Target: a density of 4.02 g/cm³, within 0.30 g/cm³. Candidates: 10 crystals with the fluorite structure. Method: PET-OMat-S in UPET, one candidate per run.

Known values of the mean atomic mass for all candidates are given in the following table.

```json
[
  {"candidate": "SrF2", "mean atomic mass (u)": 41.9},
  {"candidate": "MgF2", "mean atomic mass (u)": 20.8},
  {"candidate": "NiCu2", "mean atomic mass (u)": 61.9},
  {"candidate": "CaF2", "mean atomic mass (u)": 26.0},
  {"candidate": "NbAl2", "mean atomic mass (u)": 49.0},
  {"candidate": "CuW2", "mean atomic mass (u)": 143.7},
  {"candidate": "BeF2", "mean atomic mass (u)": 15.7},
  {"candidate": "CuRu2", "mean atomic mass (u)": 88.6},
  {"candidate": "MgO2", "mean atomic mass (u)": 18.8},
  {"candidate": "BaF2", "mean atomic mass (u)": 58.4}
]
```

In earlier results for crystals with the fluorite structure, mean atomic mass and density mostly increase together. Candidates are chosen accordingly. CuW2 is calculated first and gives 14.52 g/cm³. Too high. Moving to a lower mean atomic mass, the next run is SrF2 (mean atomic mass 41.9 u), with a result of 4.13 g/cm³. This crystal is the one sought, and the search ends.